The question here is which of 10 crystals of three elements has a mean nearest-neighbour distance of 2.518 Å, within 0.020 Å. The mean nearest-neighbour distance is calculated with MACE-MPA-0 in MACE 0.3.16, one candidate at a time. For each candidate, the mean atomic mass is known in advance, as listed here.

```
candidate  structure  mean atomic mass (u)
Si4SnC            Cm                 40.51
AlGaS3           R32                 38.58
Mn3CoB2         Fmm2                 40.89
CaNi2Ge2      I4/mmm                 60.54
HfTi3Se8       I-42m                 79.49
Zn6SeS5         P3m1                 52.63
NiCu2Ag        I-4m2                 73.41
Sr2TeS        P4/mmm                 83.72
YAl3N4          Cmmm                 28.23
SrZrO3          Pnma                 45.37
```

In earlier results for crystals of three elements, the mean atomic mass and the mean nearest-neighbour distance mostly rise together, those with a higher mean atomic mass having a larger mean nearest-neighbour distance. We follow this trend in choosing.

We begin with Zn6SeS5, which gives 2.365 Å. The result is too low. Following the rule of thumb, we pick CaNi2Ge2, which has a higher mean atomic mass of 60.54 u, and obtain 2.524 Å. This is the crystal that was sought, so the search ends here.